Here the strain along [001] under uniaxial stress is varied until the volume per atom of InAs (zinc blende) comes to 30.126 Å³, allowing 0.030 Å³ either way. Each run is an LAK calculation in VASP. Of all the settings one might want, only -2.4, -1.2, 0, +1.2 and +2.4 % can actually be computed.

The first calculation is at 0 % and yields 30.002 Å³. Here it helps to recall that stretching a crystal usually gives it more volume. The value is currently too low, so the next run uses +1.2 % and gives 30.135 Å³. This result is close enough to 30.126 Å³, and the search ends after two runs. Interpolated between the calculated points, the setting for exactly 30.126 Å³ is roughly +1.12 %.